## Tuning the mean nearest-neighbour distance of Zr3HfTi2N6 (P-3m1) by strain along [11-20] under uniaxial stress

At which strain along [11-20] under uniaxial stress does the mean nearest-neighbour distance of Zr3HfTi2N6 (P-3m1) come to 2.2032 Å, to within 0.0010 Å? This question is addressed through SevenNet-l3i5 calculations carried out in SevenNet 0.13.0. Calculations can be carried out only at the following settings: 0, +1, +2 and +3 %.

The initial run was made at 0 % and produced 2.2165 Å. The first run used the setting at one end of the range, and its value came out too high. That leaves only the settings on one side, so +2 % is tried next. It gives 2.2056 Å. The direction of the last step was correct, but its size was not sufficient. Proceeding further to +3 % gave 2.2003 Å. No setting was found. The settings +2 % and +3 % are neighbours, and their results enclose the target of 2.2032 Å, but each lies outside the tolerance. The result of +2 %, 2.2056 Å, is the closer one. By linear interpolation, the target corresponds to approximately +2.5 %.

For reference, all runs reported so far are summarised in the table below, in order of execution.

```
strain (%)  mean nearest-neighbour distance (Å)
0                                        2.2165
2                                        2.2056
3                                        2.2003
```